Tuning the volume per atom of Hf (hcp) by share of Hf replaced by Ti

We run VASP with PBEsol at several values of the share of Hf replaced by Ti until the volume per atom of Hf (hcp) lies within 0.20 Å³ of 21.62 Å³. We restrict the calculations to the settings 0, 25, 50, 75 and 100 %, since the setup admits no others.

Starting at 25 %, we find 20.38 Å³. This is too low, and one run does not show which way to go, so we make a second run at 75 %. It gives 17.93 Å³. Wrong direction. The next run goes to 0 %, on the opposite side, and returns 21.53 Å³. The result meets the target of 21.62 Å³ within the tolerance, so the search stops here.